The question is which of 11 point defects in crystals that contain zirconium has a defect formation energy of 7.9 eV to within 0.5 eV. The defect formation energy is obtained candidate by candidate from MACE-MPA-0 calculations in MACE 0.3.16.

We begin from the maximum shifts of a host atom obtained in earlier calculations, shown for each candidate in the table that follows.

| candidate | crystal structure | defect | max. shift of a host atom (Å) |
|---|---|---|---|
| Ba2ZrSnO6 | P4/mmm | O vacancy (next to 2 Sn), cell of 29 atoms | 0.29 |
| Zr2SN2 | P6_3/mmc | N vacancy, cell of 29 atoms | 0.09 |
| BaZrO3 | Cmmm | Ba vacancy, +0.8% biaxial strain in the (110) plane, cell of 29 atoms | 0.16 |
| ZrSi | Pnma | Si vacancy, cell of 31 atoms | 0.13 |
| ZrTiGe2O8 | Immm | Zr vacancy, cell of 47 atoms | 0.25 |
| ZrTa2C3 | Immm | B interstitial, cell of 31 atoms | 0.44 |
| ZrO2 | Pca2_1 | O interstitial, cell of 25 atoms | 0.63 |
| Zr4GeSb7 | Pm | Sb vacancy (site 7 of 7), cell of 23 atoms | 0.27 |
| ZrHf2TiO8 | I-42m | Hf vacancy, cell of 23 atoms | 0.85 |
| ZrHfO4 | Pmmn | Hf-on-Zr antisite, cell of 48 atoms | 0.03 |
| ZrHfNbN3 | Imm2 | Nb vacancy, cell of 29 atoms | 0.12 |

For point defects in crystals that contain zirconium, earlier results indicate that the maximum shift of a host atom and the defect formation energy mostly rise together, with a larger maximum shift of a host atom going with a higher defect formation energy. We let this guide the search. We start with the Zr vacancy in ZrTiGe2O8 and obtain a defect formation energy of 14.3 eV. That is too high, so the next candidate should have a smaller maximum shift of a host atom: the Hf-on-Zr antisite in ZrHfO4, with 0.03 Å, which gives -0.6 eV. Drawing a straight line through the last two results, we expect the target near a maximum shift of a host atom of 0.16 Å. The closest remaining candidate is the Ba vacancy in BaZrO3 (0.16 Å), which yields 7.8 eV. This crystal satisfies the target of 7.9 eV, which ends the search.